Which of these 13 crystals of space group Imm2 that contain phosphorus has a minimum direct gap of 0.645 eV, within 0.060 eV? I calculate the minimum direct gap one candidate at a time, with r2SCAN in VASP.

The mean atomic mass of each candidate is already known:

| candidate | mean atomic mass (u) |
|---|---|
| Al2GaSbP2 | 51.2 |
| B3PN2 | 15.2 |
| Al2InSbP2 | 58.7 |
| Al3Ga2AsP4 | 41.9 |
| In2BAsP2 | 62.9 |
| AlGa4As4P | 63.7 |
| Ga5P4N | 48.7 |
| Al2GaP2N | 33.3 |
| Ga3SbAsP | 72.8 |
| GaIn2As2P | 80.0 |
| Ga5As4P | 67.9 |
| Al3As2P | 43.6 |
| B3As2P | 35.5 |

For crystals of space group Imm2 that contain phosphorus, I know from earlier results that the minimum direct gap is mostly smaller when the mean atomic mass is higher. I pick candidates accordingly.

Al2GaP2N comes first. It gives 1.202 eV. Too high. Moving to a higher mean atomic mass, the next choice is Al2GaSbP2 (51.2 u), which yields 1.076 eV. The result is above the target, so the next pick has a higher mean atomic mass. That is Ga5As4P, with 67.9 u, and it gives 1.177 eV. Ga5As4P went the wrong way, contrary to the rule of thumb. The mean atomic mass does not decide everything. The search goes on. Since the result is above the target, we pick GaIn2As2P with its higher mean atomic mass of 80.0 u. That gives 0.459 eV. A straight line through the last two results puts the target at a mean atomic mass of about 76.9 u. Of those left, Ga3SbAsP comes nearest, at 72.8 u. It gives 0.657 eV. That is the crystal sought. I needed five runs to find it.